The task is to identify, from 11 crystals that contain silver, a crystal whose minimum direct gap equals 1.05 eV within 0.09 eV. I proceed candidate by candidate, calculating the minimum direct gap with PBE+D3(BJ) in GPAW. Before these calculations, I relaxed the structures with a different method, r2SCAN. The candidates and their known mean atomic masses are as follows.

| candidate | mean atomic mass (u) |
|---|---|
| KAgBr2 (P-3m1) | 76.7 |
| KInAg2F6 (Fm-3m) | 48.4 |
| AgGaS2 (I-42d) | 60.4 |
| Ag3PbP7 (P2_1/m) | 68.0 |
| GaAgTe2 (I-42d) | 108.2 |
| Cu3AgI4 (P-43m) | 100.8 |
| Ag3SnP7 (P2_1/m) | 59.9 |
| Cu3AgBr4 (P-43m) | 77.3 |
| Ag3PS4 (Pmn2_1) | 60.4 |
| LiAgCl2 (R-3m) | 46.4 |
| Cu3AgCl4 (P-43m) | 55.0 |

Among crystals that contain silver, a higher mean atomic mass has mostly gone together with a smaller minimum direct gap in earlier results, and I let this guide my choice. For Ag3PS4, the first candidate, I obtain 1.16 eV. The result is above the target. Moving to a higher mean atomic mass, I took KAgBr2, at 76.7 u, which gives 2.18 eV. The result for KAgBr2 does not follow the rule of thumb and lies further from the target. The mean atomic mass is therefore not the only factor, and I continue. As the value is too high, I went on to Cu3AgI4, whose mean atomic mass of 100.8 u is higher. The calculation gives 1.11 eV. The search is over: this is the crystal that meets the target of 1.05 eV.